This page tracks a search: what share of P replaced by As brings the volume per atom of InP (zinc blende) to 27.9 Å³, to within 0.2 Å³? The calculations use PBE in VASP 6.6.1. Only 0, 25, 50, 75 and 100 % are available as settings for the runs.

The first run, at 0 %, gives 26.4 Å³. We begin at the edge of the range and get a value that is too low. This leaves one direction open, so we continue with 25 % and obtain 27.2 Å³. A straight line through the last two points meets the target at roughly 47 %. At 50 %, the nearest setting, we get 28.0 Å³. This meets the target of 27.9 Å³ within the tolerance, which ends the search after three runs.